Selecting from crystals of space group P4mm by formation energy

The search covers 10 crystals of space group P4mm. For each candidate, the unnamed code calculates the formation energy with LDA. The target is −3.06 eV/atom, with a tolerance of 0.10 eV/atom. For each candidate, the mean nearest-neighbour distance is already known from earlier calculations. The table shows these values.

| candidate | mean nearest-neighbour distance (Å) |
|---|---|
| HfPbO3 | 2.115 |
| CoNiCu2 | 2.413 |
| Cu2Ag2PCl | 2.400 |
| MgSnO2 | 2.023 |
| Ti2InAg | 2.775 |
| Ba2TiSnO6 | 2.112 |
| ZrHfAs3Se | 2.740 |
| Sr2TiSnO6 | 2.071 |
| ZnSnO2 | 2.028 |
| Cu2Ag2PF | 2.232 |

For crystals of space group P4mm, earlier results show a trend. Where the mean nearest-neighbour distance is larger, the formation energy is mostly higher. The choice of candidates follows this trend.

1. The search begins with Ti2InAg, which gives a formation energy of −0.07 eV/atom.
2. This result is too high. The next candidate therefore has a smaller mean nearest-neighbour distance. It is HfPbO3, with a mean nearest-neighbour distance of 2.115 Å. Its result is −2.80 eV/atom.
3. From the two latest results, a linear estimate puts the target at a mean nearest-neighbour distance of 2.052 Å. The next candidate is Sr2TiSnO6, whose mean nearest-neighbour distance is 2.071 Å. The calculation gives −3.04 eV/atom.

This is the crystal the search was looking for. It was found after three runs.